The aim of this part is to find the biaxial strain in the (001) plane at which the density of CaF2 (fluorite) reaches 3.311 g/cm³, to within 0.010 g/cm³, using PBEsol calculations in Quantum ESPRESSO. Only the settings -2.4, -1.2, 0, +1.2 and +2.4 % were available for the runs.

I started with a run at 0 %, which gives 3.260 g/cm³. Physics gives a clear hint here: stretching a crystal usually lowers its density. With the value too low, the next setting to try was -1.2 %, and it produced 3.317 g/cm³. That is within the tolerance, so this run concluded the search. Interpolation between the runs places exactly 3.311 g/cm³ at roughly -1.07 %.